Here is our question. Which of 9 crystals that contain copper has a minimum direct gap of 0.497 eV, within 0.050 eV? We calculate the minimum direct gap for one candidate at a time, using LDA in VASP. The crystal structures were relaxed before these calculations. This was done with another method, HSE06.

Here are the candidates with their mean atomic mass. These values are known in advance.

| candidate | mean atomic mass (u) |
|---|---|
| AlCu2BS4 (I-4) | 36.64 |
| Cu2SiS3 (Cmc2_1) | 41.89 |
| CuBSe2 (I-42d) | 58.07 |
| InCu2BS4 (I-4) | 47.62 |
| AlCuO2 (P6_3/mmc) | 30.63 |
| Sr2ZnCu2S2O2 (I4/mmm) | 51.54 |
| MgCu2GeSe4 (I-4) | 67.49 |
| GaCd2CuS4 (I-42m) | 60.79 |
| CaCu2S2 (P-3m1) | 46.26 |

For crystals that contain copper, a higher mean atomic mass mostly goes with a smaller minimum direct gap. Earlier results show this. It helps us pick the next candidate.

We start with CuBSe2. The calculation gives 1.366 eV. The value lies above the target. The next candidate should have a higher mean atomic mass. MgCu2GeSe4 has 67.49 u, and it gives 0.225 eV. The target is higher than this. We move to a crystal with a lower mean atomic mass. That is GaCd2CuS4, at 60.79 u. The result is 0.503 eV. So this crystal matches the target of 0.497 eV. We can stop the search now.